### Search among crystals that contain nickel for a set Grüneisen parameter

Using VASP with r2SCAN, we calculate the Grüneisen parameter of 9 crystals that contain nickel one by one until one comes to 1.733, within 0.010. Earlier calculations already provide the formation energy for every candidate, listed here.

| candidate | formation energy (eV/atom) |
|---|---|
| NiIrSi4 (P4/mmm) | -0.4685 |
| NiPt3Si8 (Pm-3m) | -0.3872 |
| Ni3IrSi8 (Pm-3m) | -0.4169 |
| InNiSb (half-Heusler) | -0.1913 |
| AlNi (Pmmn) | -0.6253 |
| Ni3PtSi8 (Pm-3m) | -0.3448 |
| InNiSn (half-Heusler) | -0.2070 |
| Co3NiSi4 (R3) | -0.4866 |
| InNiBi (half-Heusler) | -0.0390 |

Among crystals that contain nickel, a higher formation energy has mostly gone with a larger Grüneisen parameter in earlier results, and the search uses this as a guide.

The first candidate is InNiBi, and its Grüneisen parameter comes out as 2.154. This is too high, so the next candidate has a lower formation energy: Co3NiSi4, with -0.4866 eV/atom. It gives 1.889. To bring the value down, the next candidate has a lower formation energy. This is AlNi at -0.6253 eV/atom, giving 1.731. This crystal falls within the tolerance and is therefore the match. The search took three runs.